Calculations with PBE in the unnamed code serve to determine the thickness of a film with (10-10) faces at which VMoN2 (P6_3/mmc) reaches a mean nearest-neighbour distance of 2.060 Å, within 0.002 Å. Calculations can be carried out only at the following settings: 4.8, 7.3, 9.7 and 12.1 Å.

The first run, at 12.1 Å, gives 2.066 Å. With the first run at the end of the available range and its result too high, all remaining candidates lie on one side. 7.3 Å is tried next and gives 2.047 Å. Between 7.3 Å and 12.1 Å the target is crossed, so a run at 9.7 Å follows, giving 2.059 Å. This is within the tolerance of the target, and the search ends.